### Screening crystals of three elements for a wanted longitudinal speed of sound

The question here is which of 12 crystals of three elements has a longitudinal speed of sound of 6.8 km/s, within 0.2 km/s. We calculate the longitudinal speed of sound for one candidate at a time with GFN1-xTB in tblite 0.8.0. Here are the candidates with their known mean atomic mass:

```
candidate        mean atomic mass (u)
Si8Ge3Sn (Cm)                    46.8
Al7AsP6 (R3m)                    32.1
Al3GaP4 (Pm)                     34.3
B5As2P3 (C2)                     29.7
ZrSi5N8 (I-4)                    24.6
Si6Ge7Sn (R3)                    56.8
AlGa2P3 (P3m1)                   43.2
AlInP2 (I-42d)                   50.9
Si2GeSn5 (Cm)                    90.3
Ga5As4N (Imm2)                   66.2
Si5Ge3Sn2 (Cm)                   59.6
Al4As3P (I-42m)                  45.5
```

In earlier results for crystals of three elements, the crystals with a lower longitudinal speed of sound were mostly the ones with a higher mean atomic mass, so we use the mean atomic mass to guide the search. We start with AlInP2, which gives 5.6 km/s. That is too low, so we pick a crystal with a lower mean atomic mass next: Al3GaP4, whose mean atomic mass is 34.3 u. It gives 6.5 km/s. A linear estimate from the last two results points to a mean atomic mass of roughly 28.8 u. The closest remaining candidate is B5As2P3, at 29.7 u, which gives 9.2 km/s. From the last two results, a straight line suggests a mean atomic mass of about 33.8 u. Among the remaining crystals, Al7AsP6 with 32.1 u is closest. It gives 6.9 km/s. This is close enough to the target of 6.8 km/s, so the search ends with this crystal after four runs.